One of 12 crystals that contain titanium is wanted with a formation energy of -1.520 eV/atom, within 0.080 eV/atom. Candidates are calculated one at a time with PBE, using VASP. What earlier calculations tell us about the mean nearest-neighbour distance of the candidates is summarised in this table.

```
candidate   structure  mean nearest-neighbour distance (Å)
ZrTi2PtSi4         Pm                                2.578
ZrTi2MoSi8       C222                                2.550
TiAl2Co2W      C222_1                                2.512
Ti2Mo2CN3        P3m1                                2.162
TiMo2N3         P-3m1                                2.158
TiSn3TeS7         R3m                                2.553
LaTiO3         I4/mcm                                2.113
TiMoGe2         P-6m2                                2.652
HfTi2NbSi4       Pmm2                                2.627
Ti3Sn            Cmcm                                2.835
PbTiO3           Imma                                2.125
HfTi2NbSi4       Pmmm                                2.608
```

The choice is guided by a trend seen in earlier results for crystals that contain titanium: those with a larger mean nearest-neighbour distance mostly have a higher formation energy as well. First in line is Ti3Sn, with a calculated formation energy of -0.300 eV/atom. That is too high, so the next candidate should have a smaller mean nearest-neighbour distance: TiAl2Co2W, with 2.512 Å. It gives -0.326 eV/atom. Being too high, the result points towards a smaller mean nearest-neighbour distance, so Ti2Mo2CN3 is tried next. Its mean nearest-neighbour distance is 2.162 Å, and it yields -0.738 eV/atom. The value lies above the target. A smaller mean nearest-neighbour distance is needed, and PbTiO3, with 2.125 Å, gives -2.302 eV/atom. That is too low, so the next candidate should have a larger mean nearest-neighbour distance: TiMo2N3, with 2.158 Å. It gives -0.799 eV/atom. After five runs, the search ends without a match. Judging by the results gathered so far and the rule that steered the search, the crystal we are looking for should have its mean nearest-neighbour distance somewhere between 2.125 Å and 2.158 Å, yet none of the candidates still untried falls in that window. The nearest result came from TiMo2N3, at -0.799 eV/atom.